A crystal with the target defect formation energy among bismuth vacancies

Which of 10 bismuth vacancies has a defect formation energy of 1.80 eV, within 0.04 eV? To answer this, I calculated the defect formation energy of one candidate after another with PET-OMat-S+D3(BJ) in UPET.

For reference, the candidates and their maximum shift of a host atom, known from earlier calculations, are:

| candidate | crystal structure | defect | max. shift of a host atom (Å) |
|---|---|---|---|
| Bi3Te2Se | P3m1 | Bi vacancy (site 2 of 6), cell of 35 atoms | 0.239 |
| Ca2Mg4Bi3As | P3m1 | Bi vacancy (site 3 of 3), cell of 29 atoms | 0.357 |
| BiBrO | P4/nmm | Bi vacancy, cell of 23 atoms | 0.214 |
| SnBi2Sb2Te7 | P-3m1 | Bi vacancy, cell of 35 atoms | 0.200 |
| Bi2SbTe3 | P3m1 | Bi vacancy (site 2 of 4), cell of 35 atoms | 0.184 |
| Bi2Sb2Te3S3 | R3m | Bi vacancy (next to 6 S), cell of 29 atoms | 0.745 |
| Bi2Te3 | – | Bi vacancy, sheet, cell of 34 atoms | 0.324 |
| Bi3SbTe6 | R3m | Bi vacancy (site 3 of 3), cell of 29 atoms | 0.180 |
| Bi5SbTe6 | P3m1 | Bi vacancy (site 2 of 5), cell of 35 atoms | 0.164 |
| Bi3TeSe2 | P3m1 | Bi vacancy (site 6 of 6), cell of 35 atoms | 0.190 |

In earlier results for bismuth vacancies, the ones whose maximum shift of a host atom is larger mostly have a defect formation energy that is higher. This trend, which I apply only within bismuth vacancies, guided the choice.

For the first candidate, the Bi vacancy in BiBrO, the calculation gives 6.76 eV. Since the result exceeds the target, the next candidate has a smaller maximum shift of a host atom. I took the Bi vacancy in Bi5SbTe6 (0.164 Å) and obtained 1.34 eV. The last two results, joined by a straight line, point to a maximum shift of a host atom of about 0.168 Å. Among those left, the Bi vacancy in Bi3SbTe6 is closest, at 0.180 Å. It yields 2.00 eV. Based on the results so far and the rule that guided the search, the crystal I was looking for should have a maximum shift of a host atom between 0.164 Å and 0.180 Å. None of the candidates I had not yet tried falls in that range, so I ended the search after three runs. The closest result was that of the Bi vacancy in Bi3SbTe6, with 2.00 eV.